# Which strain along [110] under uniaxial stress yields the wanted volume per atom for BiFeO3 (P4mm)

Task: find the strain along [110] under uniaxial stress at which the volume per atom of BiFeO3 (P4mm) reaches 13.024 Å³, within 0.006 Å³. Calculations with r2SCAN+rVV10 in VASP answer this. Runs are possible only at -1.2, 0, +1.2 and +2.4 %.

Run one: 0 %, giving 12.944 Å³. Current value: too low. It is known that stretching a crystal usually gives it more volume. Accordingly, +1.2 % comes next and gives 12.987 Å³. The last two results, joined by a straight line, point to about +2.2 %. At +2.4 %, the closest setting, the value is 13.021 Å³. Here the search ends, since the result is within the tolerance.